For NbWAsP3 (Cm), we look for the pressure at which the density equals 8.11 g/cm³ to within 0.03 g/cm³. Each run uses PET-OMAD-S in UPET 0.3.1. The setting can take the values 0, 4, 8 and 16 GPa, and runs at intermediate settings are not possible.

We start at 0 GPa and obtain 7.91 g/cm³. The current result is too low, and pressure raises the density. The search accordingly continues with 4 GPa and obtains 8.10 g/cm³. The result is close enough to 8.11 g/cm³, and no further runs are needed.